### Which of the crystals of space group I-4 has the wanted band gap

There are 8 crystals of space group I-4 to choose from. We want one with a band gap of 2.228 eV, give or take 0.100 eV. We calculate one candidate at a time with PBE in GPAW. The relaxation of the structures was done beforehand, with PBEsol.

The mean atomic mass of each candidate is already known. It is listed below.

```
candidate   mean atomic mass (u)
CdGePbSe4                 101.16
Zr2SiGeO8                  34.26
LiGeBO4                    22.05
Mg2SiSnN4                  31.43
Ga4InN5                    46.37
Zr2HfGeO8                  46.80
GaInCu2S4                  54.98
ZnCu2SiSe4                 67.06
```

The choice was guided by earlier results for crystals of space group I-4. In that group, those with a higher mean atomic mass mostly have a smaller band gap.

We start with ZnCu2SiSe4. The result is 0.687 eV.

The result is below the target. The next candidate should have a lower mean atomic mass. We choose Ga4InN5, at 46.37 u. It gives 1.281 eV.

That value is too low. We move to a lower mean atomic mass and take Mg2SiSnN4, whose mean atomic mass is 31.43 u. The result is 2.165 eV.

That matches the target of 2.228 eV within the tolerance. The search ends with this crystal.